Looking among 11 crystals that contain sodium for a bulk modulus of 65 GPa within 2 GPa. Bulk modulus is calculated for one candidate at a time, with PET-OMat-S in UPET 0.3.1. The table gives the volume per atom of each candidate, taken from earlier calculations.

| candidate | volume per atom (Å³) |
|---|---|
| K3NaH4 (Pmmm) | 20.888 |
| NaAs (P4/mmm) | 20.548 |
| Ba6Na2PN (P-3m1) | 49.119 |
| RbK3Na4Se4 (P-43m) | 34.038 |
| Na2Cu2MoO6 (C2/m) | 12.681 |
| NaBiSe2 (Imma) | 26.970 |
| Na3CaYS4 (P-43m) | 27.531 |
| Na4MnNiCl8 (P2/m) | 22.447 |
| Na12Zn2SeS7 (P3m1) | 22.328 |
| Na2TaO3 (C2/m) | 12.050 |
| Na2Al2SiGe (P4mm) | 21.342 |

Among crystals that contain sodium, a larger volume per atom has mostly gone with a lower bulk modulus in earlier results. The choice follows this.

1. Beginning with Na2Al2SiGe, the result is 38 GPa.
2. The value lies below the target, and a candidate with a smaller volume per atom is taken: Na2TaO3 (12.050 Å³), which gives 89 GPa.
3. The last two results, joined by a straight line, reach the target at a volume per atom of approximately 16.423 Å³. The next candidate is therefore Na2Cu2MoO6 (12.681 Å³), giving 66 GPa.

This crystal meets the target of 65 GPa within tolerance. Search ends.